### Search over strain along [11-20] under uniaxial stress for a target volume per atom of ScCuTe2 (P3m1)

Calculations with PBE in GPAW were used to find at which strain along [11-20] under uniaxial stress the volume per atom of ScCuTe2 (P3m1) came to 26.475 Å³, within 0.020 Å³. The settings open to the runs were limited to -2, -1, 0, +1 and +2 %.

The search began at -2 %, which gave 26.093 Å³. The value so far was too low. Since stretching a crystal usually gives it more volume, the next run used -1 %, which gave 26.188 Å³.

From the last two runs, a linear estimate placed the target near +2.0 %. The closest setting that could be used was +2 %, where the value was 26.467 Å³. The result matched the target of 26.475 Å³ within the tolerance, and no further runs were made.